We look for the biaxial strain in the (001) plane at which ZnHgPb6Se8 (P2/m) has an in-plane stress of 0.532 GPa. A deviation of up to 0.100 GPa is accepted. The calculations use PBE in VASP 6.6.1. Runs can be carried out at -2.4, -1.2, +1.2 and +2.4 % and at no other settings.

The first run is at +2.4 %. It gives 0.973 GPa. The current value is too high. From physics, more stretching needs more tensile stress. The search therefore moves to +1.2 %. This run gives 0.506 GPa.

The result lies within the tolerance. The search took two runs in total. By interpolation, the setting for exactly 0.532 GPa is about +1.27 %.